# Finding a crystal with a given formation energy among crystals that contain magnesium

Among 11 crystals that contain magnesium, we look for a formation energy of -1.25 eV/atom within 0.05 eV/atom. Candidates are run one after another with PBE in VASP 6.6.1. Earlier calculations give the volume per atom of each candidate, listed below.

```
candidate	structure	volume per atom (Å³)
MgZn5As4	P-42m	21.5
Mg4Se3S	Pm-3m	20.1
La2MgCu2	P4/mbm	24.9
Mg6SiGe2	Immm	21.8
MgHg3SeS3	R3m	26.9
Mg2Zn3Cd2Te7	R3m	32.9
Mg4ZnS5	I4/m	17.6
MgHgPtSi	P6_3mc	18.3
Mg3CdSe2S2	P3m1	25.7
CaMgTi4O8	Amm2	10.5
MgZn8CuO10	C222	12.3
```

Earlier results for crystals that contain magnesium show that those with a larger volume per atom mostly have a higher formation energy. This guides the choice of candidates.

A first run on Mg3CdSe2S2 yields -1.14 eV/atom.

The value lies above the target. Next is Mg6SiGe2, whose volume per atom of 21.8 Å³ is smaller, and it gives -0.23 eV/atom.

This run on Mg6SiGe2 went the wrong way, showing that volume per atom is not the only factor. We continue the search. With the result too high, we turn to MgZn8CuO10, which has a smaller volume per atom (12.3 Å³). Result: -1.43 eV/atom.

With the result too low, we turn to Mg4ZnS5, which has a larger volume per atom (17.6 Å³). Result: -1.24 eV/atom.

This crystal is the one sought, so the search ends after four runs.